This section determines, by PBE+D3(BJ) calculations in the unnamed plane-wave code, the isotropic strain for which the band gap of PbO (P4/nmm) is 1.09 eV, within 0.03 eV. The setting can take only the values -3, -2.4, -1.8, -1.2, -0.6 and 0 %, and no others are available for calculation.

The first run, at 0 %, gives 1.27 eV. At the limit of the range the value obtained was higher than required. The search therefore moves inward to -1.2 %, for which the calculation gives 1.07 eV.

This result lies within the tolerance, and the search ended. By interpolation between the calculated points, the setting for exactly 1.09 eV is about -1.080 %.